### As (Cmce): setting the density by means of the pressure

To determine the pressure at which As (Cmce) attains a density of 5.79 g/cm³, within 0.02 g/cm³, a series of PBE+D3(BJ) calculations was carried out in VASP. Calculations are available only at 0, 0.5, 1 and 2 GPa, so the search is confined to these settings.

The search begins at 0 GPa, where the value is 5.74 g/cm³.

Because pressure raises the density, a result that is too low points to the side of the range where 0.5 GPa lies, and the run at that setting gave 5.82 g/cm³. Between 0 GPa and 0.5 GPa, two adjacent settings among those available, the result passes through the target of 5.79 g/cm³ without either one falling within the tolerance. Of these, 0.5 GPa is closer, at 5.82 g/cm³, and linear interpolation suggests the target would be met at about 0.31 GPa.